To find which of 12 crystals that contain nickel reaches a maximum atomic spin moment of 2.959 μB (within 0.070 μB), I ran PW91 in FLEUR MaX-R8.1 on one candidate after another. For the structures I used PBE relaxations done in advance, with a different method from the one used here.

From earlier calculations I already had the density of states near the Fermi level of each candidate:

| candidate | structure | DOS within 0.2 eV of the Fermi level (states/eV per atom) |
|---|---|---|
| Fe3Co2Ni | P4/mmm | 1.07 |
| MnNi | P4/mmm | 0.76 |
| MnNiO2 | I4_1/amd | 0.61 |
| Fe2Ni | I4/mmm | 0.80 |
| FeNiB | Fmmm | 0.79 |
| FeNi3 | Cu3Au type | 0.76 |
| FeCoNiPt | Pmmm | 0.69 |
| MnInNi2 | Heusler | 0.69 |
| Co3Ni2Ag | P-3m1 | 1.18 |
| FeNi2Ir | Pmm2 | 1.18 |
| Fe2Co3Ni2 | I4mm | 0.98 |
| Fe3Ni2 | Immm | 0.86 |

I chose the next candidate using a trend from earlier results: for crystals that contain nickel, a higher density of states near the Fermi level mostly means a smaller maximum atomic spin moment.

First I calculated Fe2Ni and got 2.545 μB. To bring the value up, FeCoNiPt is chosen for its lower density of states near the Fermi level (0.69 states/eV per atom). Result: 2.932 μB. That does it: FeCoNiPt gives 2.932 μB, close enough to 2.959 μB. It took two runs.